Searching crystals of four elements for a target effective hole mass

The aim is to find, among 13 crystals of four elements, one with an effective hole mass of 1.39 mₑ, within 0.05 mₑ. Candidates are calculated one by one with r2SCAN in Quantum ESPRESSO. Structures come from a prior relaxation with PBEsol.

From earlier calculations, the candidates have the following band gaps:

```
candidate	structure	band gap (eV)
HgSiCS	P3m1	0.4
Na2IBrO6	P2_1	4.3
Sr2ZrTiO6	Amm2	3.3
KLaHf2O6	Amm2	3.9
TaVP2O10	Amm2	2.2
YSc3B2N6	Cm	2.4
Na6BrClO2	Fm-3m	2.6
CsRbPt3S4	Fmm2	1.8
CaZn2CdO4	Amm2	1.2
ScAlB2N4	P3m1	2.3
ZnSiCS	P3m1	1.7
Rb2SI3Br3	R3m	0.9
CsKHCl	P4mm	3.4
```

In earlier results for crystals of four elements, those with a larger band gap mostly have a larger effective hole mass. The choice of candidate follows this trend.

The search starts with ZnSiCS, which gives 0.56 mₑ. The value falls short of the target, which points to a larger band gap. CsKHCl, with 3.4 eV, gives 1.14 mₑ. Drawing a straight line through the two latest points gives a band gap near 4.1 eV, so KLaHf2O6 (3.9 eV) is next. It gives 1.38 mₑ. That matches the target of 1.39 mₑ, so this is the crystal sought. The search ends after three runs.